A value of the shear strain between [100] and [010] is looked for at which the mean nearest-neighbour distance of CoNi3SiGe3 (Pm) lies within 0.001 Å of 2.321 Å. The calculations are done in MACE with MACE-MPA-0. For this question, the settings at which runs can be carried out are 0, +2.25, +4.5 and +6.75 %, and no others.

The search is started at 0 %, where 2.328 Å is obtained.
The first run was made at an end of the range, and the value obtained was too high. Only the settings on one side therefore remain, so +4.5 % is tried next. It gives 2.321 Å.
The result is close enough to the target, 2.321 Å, and no further runs are needed. In total, two runs were made.